Goal for Si (diamond): find the share of Si replaced by Ge that gives a Debye temperature of 570.25 K, to within 10.00 K. Runs are done in VASP 6.6.1 at the PBE level. The available settings are 0, 12.5, 50 and 87.5 %, and no others can be run.

Run 1, at 50 %, yields 452.68 K. With the value below target, the next run goes to 12.5 % to see the trend. It gives 570.13 K. Target reached, and the search ends after two runs.